Which of 10 crystals of space group I4_1/amd has a minimum direct gap of 1.47 eV, within 0.10 eV? To answer this, PBE calculations are run in GPAW 26.7.0 on one candidate after another. The formation energy of each candidate, known from earlier calculations, is listed in the table below.

| candidate | formation energy (eV/atom) |
|---|---|
| BiVO4 | −1.9310 |
| LuAsO4 | −2.2759 |
| LuPO4 | −2.9162 |
| MgZnO2 | −1.9874 |
| MgZnCl4 | −1.1254 |
| ZrO2 | −3.4508 |
| TaBiO4 | −2.0706 |
| CaMnS2 | −1.2827 |
| HfO2 | −3.4651 |
| SnO2 | −1.5872 |

Earlier results suggest a useful rule for crystals of space group I4_1/amd: where the formation energy is higher, the minimum direct gap is mostly smaller. The search followed this rule in choosing candidates.

The search begins with ZrO2, for which the calculation gives 4.10 eV.

Since the result lies above the target, the next candidate should have a higher formation energy. This is MgZnO2, with −1.9874 eV/atom, and its calculation gives 2.86 eV.

The value exceeds the target, and the search therefore moves to a higher formation energy. For CaMnS2, with a formation energy of −1.2827 eV/atom, the result is 1.24 eV.

By a linear estimate from the last two runs, the target lies at a formation energy of about −1.3827 eV/atom. The calculation for the nearest remaining candidate, SnO2 with −1.5872 eV/atom, gives 1.65 eV.

At this point the search comes to an end without a match. Taken together, the results so far and the rule that guided the search place the wanted crystal at a formation energy between −1.5872 eV/atom and −1.2827 eV/atom, yet none of the candidates not yet tried falls in that interval. The closest result was that of SnO2, at 1.65 eV.